This section seeks the pressure that brings the volume per atom of BaSrTi2O6 (P4/mmm) to 12.21 Å³ within 0.04 Å³, using a series of rigid-ion Morse calculations in LAMMPS 22 Jul 2025. The set of settings at which calculations were possible is limited to 0, 3, 6 and 12 GPa.

Calculated at 12 GPa, the value is 11.69 Å³. At this stage the result is too low. It is known that pressure lowers the volume per atom, and the search therefore moves to 6 GPa. This setting gives 12.04 Å³. Drawing a straight line through the two most recent results suggests about 3.1 GPa. The run is therefore made at 3 GPa, the nearest available setting, and yields 12.23 Å³. This lies within the tolerance around the target of 12.21 Å³, and the search ends after three runs.

For reference, the table below lists every run discussed so far, arranged in the order of execution.

| pressure (GPa) | volume per atom (Å³) |
|---|---|
| 12 | 11.69 |
| 6 | 12.04 |
| 3 | 12.23 |